For Hf2TiC3 (P2/m), the biaxial strain in the (001) plane is sought at which the volume per atom comes to 11.094 Å³, with a tolerance of 0.030 Å³. Each run uses PBEsol as implemented in VASP 6.6.1. The available runs are restricted to the settings -3.6, -2.4, -1.2 and 0 %.

At 0 %, the first run yields 11.504 Å³. It is known that stretching a crystal usually gives it more volume. With the present value too high, the appropriate next setting is -1.2 %, and it gives 11.308 Å³. The last two results, joined by a straight line, reach the target at roughly -2.5 %. At -2.4 %, the nearest available setting, the result is 11.111 Å³. The result agrees with the target of 11.094 Å³ within the tolerance, so no further run is needed.